**Search among films that contain tin for a crystal with a set surface energy**

Among 8 films that contain tin, a crystal with a surface energy of 0.305 J/m², within 0.030 J/m², is sought. Candidates are calculated one after the other with MACE-MPA-0 in MACE. Below, the candidates are listed together with their mean nearest-neighbour distance, known from earlier calculations.

```
candidate        crystal structure    film  mean nearest-neighbour distance (Å)
SnPb(11-20)                   R-3m  10.2 Å                               3.2615
MgNi2Sn(110)               Heusler   8.7 Å                               2.6115
CdSn2Te2Se(010)             P2_1/m   4.4 Å                               2.8285
SnSiO4(010)                   Cmmm   6.5 Å                               1.8730
CuAuSn2(11-20)               P-6m2  10.8 Å                               2.6619
SnS2(110)                    I-42d  15.2 Å                               2.3871
CuSn4(110)                    Ccce   5.6 Å                               2.6829
AuSnAs(100)                     C2  16.7 Å                               2.5968
```

For films that contain tin, it is known from earlier results that a larger mean nearest-neighbour distance mostly goes with a lower surface energy. Candidates are chosen with this in mind. A first calculation was made for SnS2(110), giving 0.416 J/m². Since the result was too high, AuSnAs(100) was chosen next for its larger mean nearest-neighbour distance of 2.5968 Å. A value of 0.341 J/m² was obtained. Drawing a straight line through the last two results gives a mean nearest-neighbour distance of about 2.6975 Å for the target. Among those left, CuSn4(110) (2.6829 Å) is nearest, and it yielded 0.322 J/m². This is the crystal that was looked for, and no further candidates are examined. In total, three runs were required.